Identification of a crystal with a target density of states near the Fermi level among films that contain cobalt

The question to be answered is which of 14 films that contain cobalt has a density of states near the Fermi level of 1.33 states/eV per atom, within 0.04 states/eV per atom. The density of states near the Fermi level is calculated for one candidate at a time with LDA in Quantum ESPRESSO 7.5.

The following values of the mean nearest-neighbour distance are available from earlier calculations.

| candidate | crystal structure | film | mean nearest-neighbour distance (Å) |
|---|---|---|---|
| Co4Cu(001) | Immm | 18.2 Å | 2.3756 |
| AlCo2Pb2(10-10) | P-3m1 | 6.9 Å | 2.4299 |
| CoNiSi4(11-20) | R-3m | 7.5 Å | 2.2784 |
| Fe3CoNiPd(010) | Amm2 | 7.1 Å | 2.4104 |
| MnCoSi(010) | Pnma | 5.3 Å | 2.2690 |
| CoNi2CuPt2(001) | – | 12 Å, Co at the surface | 2.4750 |
| CoIrRu(11-20) | P3m1 | 6.6 Å | 2.4383 |
| TiVCo2Si2(010) | P2_1/m | 3.6 Å | 2.2594 |
| VAlFeCo(110) | F-43m | 5.9 Å | 2.3541 |
| CoPdO2(11-20) | R-3m | 8.4 Å | 1.8671 |
| CoNi2Pd3(100) | C2/m | 12.8 Å | 2.5038 |
| MnCo2Si(110) | Heusler | 5.8 Å | 2.3255 |
| Co4Ru3(100) | C2/m | 4.1 Å | 2.3506 |
| CrCoAs(100) | P4/nmm | 3.5 Å | 2.2551 |

Earlier results for films that contain cobalt show a tendency for a larger mean nearest-neighbour distance to go with a higher density of states near the Fermi level, and this tendency guides the search.

The first candidate is Co4Cu(001), and its density of states near the Fermi level is found to be 1.02 states/eV per atom. As the result is too low, CoNi2CuPt2(001) is taken next, its mean nearest-neighbour distance of 2.4750 Å being larger. The calculation gives 1.33 states/eV per atom. This crystal is therefore the one sought, and the search is ended.